The band gap of crystals that contain scandium: a search for a set value

We look for a band gap of 2.301 eV, within 0.200 eV, among 8 crystals that contain scandium. Each candidate is calculated separately. The method is PBE0, the unnamed program. We did not relax the structures again. They had been relaxed with LDA before.

Each candidate's mean atomic mass is known in advance. It is listed below.

```
candidate        mean atomic mass (u)
Y2ScGaN4 (R-3m)                 43.56
YSc3O6 (R3)                     31.98
Sc2SeS2 (I-4m2)                 46.60
Y2ScInN4 (R-3m)                 49.20
ScAlN2 (P3m1)                   24.99
ScInCdO4 (R3m)                  48.03
YScAl2O6 (R3)                   28.38
Y2ScAlN4 (R-3m)                 38.22
```

We choose the next candidate with a rule from earlier results. For crystals that contain scandium, the band gap is mostly smaller when the mean atomic mass is higher.

First we calculate ScInCdO4. Its band gap is 3.533 eV. Too high. We need a higher mean atomic mass, so we take Y2ScInN4 (49.20 u). It gives 2.497 eV. So this is the crystal we were looking for.